At which strain along [0001] under uniaxial stress does the minimum direct gap of Al3NO3 (R-3m) reach 4.01 eV, within 0.01 eV? Calculations with PBE in CP2K answer this. The accessible settings are limited to -1, 0, +1 and +2 %.

The search begins at 0 %, giving 4.09 eV. The value is too high. With only one run, the direction is unknown, so +2 % is tried next and gives 3.99 eV. With the target between the results at 0 % and +2 %, the next run at +1 % gives 4.05 eV. Between the neighbouring settings +1 % and +2 %, the results pass the target 4.01 eV without either coming within the tolerance. Setting +2 % comes closest, with 3.99 eV. By linear interpolation the target would be reached at about +1.7 %.

The runs are given below in the sequence in which they were performed.

\begin{tabular}{lr}
\hline
strain (\%) & minimum direct gap (eV) \\
\hline
0 & 4.09 \\
2 & 3.99 \\
1 & 4.05 \\
\hline
\end{tabular}